**Data on MgCu2SnS4 (P-3m1): pressure and the resulting lattice parameter a**

At which pressure does the lattice parameter a of MgCu2SnS4 (P-3m1) come to 3.821 Å, within 0.010 Å? Calculations with PBE in VASP 6.6.1 are used to answer this. Calculations are available only at the following settings: 0, 2, 4 and 6 GPa.

The first run, at 0 GPa, gives 3.914 Å. It is known that pressure usually shortens the lattice parameters. With the current value too high, the next run therefore uses 4 GPa and returns 3.737 Å. A linear estimate based on the last two runs gives about 2.1 GPa. Taking the nearest available setting, 2 GPa, the result is 3.816 Å. This value is acceptable, being within the tolerance, and the search concludes with three runs in all.